Here the target is a volume per atom of 11.24 Å³ for LiGaO2 (Pna2_1), within 0.01 Å³, and the quantity we vary is the biaxial strain in the (010) plane. Calculations are done with PBE in VASP 6.6.1. Keep in mind that calculations are available only at -1, -0.5, 0, +0.5 and +1 %, so the answer has to be one of these settings.

The calculation at 0 % comes out at 11.18 Å³.

So far the result is too low. Recall that stretching a crystal usually gives it more volume. Following that, we try +1 % next and obtain 11.31 Å³.

The linear estimate through the last two runs is about +0.46 %. At +0.5 %, the nearest setting available, the result is 11.24 Å³.

The target is met within the tolerance, and the search is complete.